This search goes through 16 crystals that contain oxygen until one reaches an effective electron mass of 0.561 mₑ within 0.030 mₑ. Calculations use rSCAN in GPAW 26.7.0, one candidate at a time. Structures come from an earlier relaxation with PBE.

Known values of minimum direct gap from earlier calculations are collected here for all candidates.

```
candidate,minimum direct gap (eV)
HfGeO4 (Cmmm),2.00
Mg2In2O5 (P6_3/mmc),2.07
TiSiO4 (Cmmm),1.48
AlGaO3 (R-3),4.55
ZrGeO4 (P-4m2),1.38
Tl3SbO3 (R3m),2.06
ZrHf3O8 (P-43m),4.88
GeSnO4 (Pmmm),0.96
Zn2In2O5 (P6_3/mmc),1.15
HfGeO4 (Pmmm),1.47
HfGeO4 (P-4m2),1.38
ZrHf3O8 (C222),4.80
Li2Al2SiGe3O12 (P1),4.40
ZnSiO3 (R32),4.06
Si2GeO6 (C2),5.43
Li3PO4 (Pmn2_1),6.63
```

Previous results for crystals that contain oxygen show minimum direct gap and effective electron mass rising together in most cases, with a larger minimum direct gap usually paired with a larger effective electron mass. This guides the selection.

We start with ZnSiO3. Its effective electron mass comes out as 0.320 mₑ. That is too low, so a crystal with a larger minimum direct gap comes next: Si2GeO6, with a minimum direct gap of 5.43 eV. It gives 0.532 mₑ. This crystal matches the target of 0.561 mₑ, and the search ends after two runs.